## Matching a required band gap within crystals of four elements

The question is which of 12 crystals of four elements has a band gap of 1.08 eV, within 0.10 eV. I calculate the band gap with r2SCAN+D3(BJ) in the unnamed code, one candidate at a time.

For each candidate, the formation energy is known from earlier calculations:

| candidate | formation energy (eV/atom) |
|---|---|
| Na2La2Zr3O10 (I4/mmm) | −3.35 |
| Sr2CaMoO6 (I4/m) | −2.97 |
| AlGa2InO6 (Cm) | −2.24 |
| Mo3TeSeS4 (Cm) | −0.88 |
| Zn3GaInO6 (R3m) | −1.81 |
| LaCuMo2O6 (P4/mmm) | −2.05 |
| ZrTiGe2O8 (C222) | −2.60 |
| Mg2ZnCdSe4 (Pm) | −1.11 |
| SrZrSO2 (P4/mmm) | −3.02 |
| PtMoTe2Se2 (P3m1) | −0.21 |
| ReWTe2Se2 (P3m1) | −0.13 |
| Hf3Te2Se2S2 (C2) | −1.46 |

Earlier results for crystals of four elements show that those with a higher formation energy mostly have a smaller band gap. This relation guides the choice among the candidates. Starting with PtMoTe2Se2, I obtain a band gap of 0.00 eV. The value lies below the target, which points to a lower formation energy. The next candidate is Mg2ZnCdSe4, with −1.11 eV/atom, and it yields 2.20 eV. A straight line through the last two points gives a target formation energy of roughly −0.65 eV/atom. Among those left, Mo3TeSeS4 is closest at −0.88 eV/atom, and its result is 0.93 eV. After three runs, I have no candidate to propose. The results and the rule I followed point to a formation energy between −1.11 eV/atom and −0.88 eV/atom for the wanted crystal, yet every untried candidate lies outside that range. Of the crystals computed, Mo3TeSeS4 came closest, with 0.93 eV.